We look for a crystal among 12 crystals that contain carbon whose elastic constant C44 is 120.6 GPa, to within 6.0 GPa. Each candidate is calculated in turn, using SevenNet-0 in SevenNet.

Earlier calculations provide one formation energy per candidate. The table lists these values.

| candidate | structure | formation energy (eV/atom) |
|---|---|---|
| Ti3TaC4 | Pm-3m | -0.90 |
| Hf6AlC7 | R-3m | -0.80 |
| La6MgInC2 | P4/mmm | -0.27 |
| TaW3C2 | P6_3/mmc | 0.01 |
| Hf2NbCN2 | P-3m1 | -1.28 |
| SiC | P3m1 | -0.28 |
| Zr2TeC | P6_3/mmc | -0.93 |
| TiNb3CN3 | R3m | -1.04 |
| Ta2NbC3 | P-3m1 | -0.61 |
| W3Mo2C5 | P-6m2 | -0.09 |
| Hf2TiCN2 | P-3m1 | -1.54 |
| GeSnPb6C6 | R3m | 1.28 |

Earlier results indicate a rule for crystals that contain carbon. Those with a higher formation energy mostly show a lower elastic constant C44. The search relies on this rule.

The calculation for GeSnPb6C6 comes first. It yields 5.2 GPa. The value is below the target. The next candidate needs a lower formation energy. La6MgInC2 has -0.27 eV/atom and gives 15.6 GPa. The target is higher than this result. A candidate with a lower formation energy is therefore chosen. Hf2TiCN2, at -1.54 eV/atom, gives 160.0 GPa. From a linear estimate through the last two points, the target lies at a formation energy of about -1.19 eV/atom. Hf2NbCN2, at -1.28 eV/atom, comes closest and returns 122.0 GPa. This crystal fulfils the target of 120.6 GPa. The search is complete.